## The strain along [001] under uniaxial stress at which Mn2TeSe (P4/mmm) reaches a chosen volume per atom

Using PET-OMat-S in UPET 0.3.1, I searched for the strain along [001] under uniaxial stress at which the volume per atom of Mn2TeSe (P4/mmm) equals 21.918 Å³, within a tolerance of 0.040 Å³. As it stands, we can compute results at -3, -1.5, 0, +1.5 and +3 % and at no other settings.

I began at +1.5 %, which gave 22.486 Å³.

With the result too high, I relied on the fact that stretching a crystal usually gives it more volume. That points towards -1.5 %, which gave 22.094 Å³.

On a straight line through the two latest runs, the target falls at about -2.8 %. The run at -3 %, the closest available, gave 21.897 Å³.

With this result the target is met within the tolerance, after three runs.

The runs described above are listed below in the order in which they were made.

| strain (%) | volume per atom (Å³) |
|---|---|
| 1.5 | 22.486 |
| -1.5 | 22.094 |
| -3 | 21.897 |